Reaching a target minimum direct gap for GeSnO4 (Pmn2_1) by adjusting the strain along [100] under uniaxial stress

In this example we search for a value of the strain along [100] under uniaxial stress. At that value, the minimum direct gap of GeSnO4 (Pmn2_1) should be 0.703 eV, give or take 0.010 eV. We use PBEsol in GPAW for every run. Only the following settings can be chosen for a run: 0, +1.5, +3 and +4.5 %.

At +1.5 %, the first calculation yields 0.876 eV. This value is too high. One run does not tell us which way to go. So we make a second run at +4.5 %, which gives 0.697 eV. This value lies within the tolerance. The search ends after two runs. We can also estimate the exact setting. Interpolating between the runs, exactly 0.703 eV is reached at about +4.40 %.